## A search for a wanted transverse speed of sound among crystals that contain silicon

The task is to find, among 8 crystals that contain silicon, a crystal with a transverse speed of sound of 2.6 km/s. The tolerance is 0.1 km/s. The calculations use PET-MAD-S 1.6 in UPET, one candidate at a time.

The table below lists the mean atomic mass of each candidate. These values are already known.

```
candidate  structure  mean atomic mass (u)
Si2Ge3Sn      Cmc2_1                 65.46
WMoSiB          P3m1                 79.67
SiGe8Sn           Cm                 72.78
Hf2SiC        Pmn2_1                 99.27
TaSi4C5         Imm2                 35.33
VW2Si4Ge2       Fmmm                 75.14
HfMoSi          P3m1                100.84
Ta2SiC          Pmm2                100.50
```

Among crystals that contain silicon, a higher mean atomic mass mostly goes with a lower transverse speed of sound. Earlier results show this. We use it to choose the next candidate. The first candidate is WMoSiB. Its transverse speed of sound comes out at 3.7 km/s. The result is too high. The search moves to a higher mean atomic mass. The next candidate is HfMoSi, at 100.84 u. It yields 2.4 km/s. A linear estimate from the last two results points to a mean atomic mass of about 97.58 u. The closest remaining candidate is Hf2SiC, with 99.27 u. Its result is 3.0 km/s. Since the result is too high, the next candidate has a higher mean atomic mass. It is Ta2SiC, whose mean atomic mass is 100.50 u. The calculation gives 2.7 km/s. The value meets the target of 2.6 km/s. The search ends with this crystal.